Task: find, among 10 crystals of four elements, a crystal whose minimum direct gap is 2.51 eV (tolerance 0.10 eV). Method: HSE06, program: VASP, one candidate per run. The structures used here are those relaxed with r2SCAN. The candidates, with their known mean atomic mass:

| candidate | mean atomic mass (u) |
|---|---|
| TaNbH2O6 (R-3) | 37.2 |
| MgCdSeS (Pmm2) | 61.9 |
| ZnHgTeS (P3m1) | 106.4 |
| ScAl2GaS6 (R3) | 36.1 |
| Ba2TaInO6 (Fm-3m) | 66.6 |
| Si2SnPbO8 (Cmmm) | 42.5 |
| Al2In2AsP3 (R3m) | 56.4 |
| HfTiN2O (I4mm) | 54.1 |
| Cd2Ge2Br3N3 (R3) | 65.2 |
| Al2GaInSb4 (Cm) | 90.7 |

The choice is guided by earlier results for crystals of four elements: in these, a higher mean atomic mass mostly comes with a smaller minimum direct gap.

We start with ScAl2GaS6. The result is 2.65 eV. The value is above the target. The next candidate, TaNbH2O6, has a higher mean atomic mass of 37.2 u and yields 3.96 eV. The result for TaNbH2O6 moved away from the target, against the rule of thumb. The mean atomic mass is therefore not all that counts. The search continues. To lower the result, Al2In2AsP3 is taken next, with a higher mean atomic mass of 56.4 u. It gives 1.68 eV. Fitting a straight line to the last two results gives a mean atomic mass of roughly 49.4 u. Of those left, HfTiN2O (54.1 u) is nearest, and its value is 2.54 eV. This is the crystal that was looked for. The search took four runs.